# Tuning the volume per atom of Bi2Te2S (R-3m) by share of Te replaced by Se

Runs with r2SCAN+D3(BJ) in VASP search for the share of Te replaced by Se that brings the volume per atom of Bi2Te2S (R-3m) to 29.082 Å³, within 0.200 Å³. At 0, 25, 50, 75 and 100 % a run is possible, and at no other setting.

At 100 %, the first result is 27.972 Å³. Already at an end of the range, the first run gave a value that is too low. That leaves settings on one side only. Next is 50 %, which gives 30.000 Å³.

A straight line through the last two runs reaches the target near 73 %. The nearest available setting is 75 %, which gives 29.010 Å³. Close enough to 29.082 Å³. The search stops after three runs.